Which of 12 antimony-doped crystals has a change in volume per atom of 4.6 %, within 0.2 %? The change in volume per atom is calculated with PBEsol in the unnamed code, one candidate at a time. The distance to the site's neighbours of each candidate is known from earlier calculations and is listed below.

```
candidate  crystal structure                      defect  mean distance to neighbours (Å)
Nb3S4                 P6_3/m  Sb-doped, cell of 28 atoms                           2.8187
SnSiO4                   I-4  Sb-doped, cell of 30 atoms                           1.9572
Cu3PS4                Pmn2_1  Sb-doped, cell of 32 atoms                           2.4805
Ti2Sn               P6_3/mmc  Sb-doped, cell of 36 atoms                           2.8980
Y2Al3SiSn                 Cm  Sb-doped, cell of 28 atoms                           2.9496
IrSn2               fluorite  Sb-doped, cell of 24 atoms                           2.7317
Sn3PbTe4                Cmmm  Sb-doped, cell of 32 atoms                           3.0724
MgZnSi2O6                 R3  Sb-doped, cell of 40 atoms                           2.0791
Co2NiSi6               P-3m1  Sb-doped, cell of 36 atoms                           2.4172
ZrTaNb2N4               P3m1  Sb-doped, cell of 32 atoms                           2.3576
Mg2PN3                Cmc2_1  Sb-doped, cell of 48 atoms                           2.4067
Cu3AsS4               Pmn2_1  Sb-doped, cell of 32 atoms                           2.5217
```

In earlier results for antimony-doped crystals, the change in volume per atom is mostly smaller when the distance to the site's neighbours is larger. This relation is used to select the next candidate.

1. The calculation for Sb-doped Cu3PS4, chosen first, gives a change in volume per atom of 2.6 %.
2. With the result too low, the search turns to a smaller distance to the site's neighbours. Sb-doped MgZnSi2O6, with 2.0791 Å, gives 4.6 %.

This crystal therefore meets the criterion, and the search stops after two runs.